Calculations with CP2K 2026.2 at the PBE level are applied to 9 crystals that contain niobium, one at a time, to find a crystal whose formation energy is −0.96 eV/atom within 0.07 eV/atom.

The mean nearest-neighbour distance of each candidate is known from earlier calculations and is listed in the following table.

```
candidate   structure  mean nearest-neighbour distance (Å)
ZrTi2NbN4        Cmmm                                2.192
TiNbPb2O6      P4/mmm                                2.164
ScNbO4           Cmmm                                2.010
Hf2TiNb2N5       I4mm                                2.182
NbAl10Mo         P312                                2.769
TiNbSi2Ge2       F222                                2.601
Nb2S5            C2/m                                2.299
LaNbPb2O6       Fm-3m                                2.247
NbP         NiAs type                                2.545
```

The choice of candidates was guided by earlier results for crystals that contain niobium, in which a larger mean nearest-neighbour distance is mostly accompanied by a higher formation energy.

The search starts with LaNbPb2O6, for which the calculation gives −2.06 eV/atom. Because the last value is too low, NbP is chosen next for its larger mean nearest-neighbour distance of 2.545 Å, yielding −0.69 eV/atom. Too high a result leads next to Nb2S5, whose mean nearest-neighbour distance of 2.299 Å is smaller, and the calculation gives −0.70 eV/atom. After three runs, the search ends without a match. Both the accumulated results and the selection rule point to a mean nearest-neighbour distance between 2.247 Å and 2.299 Å for the sought crystal, but no remaining candidate lies in this range, and the nearest result, −0.70 eV/atom, belongs to Nb2S5.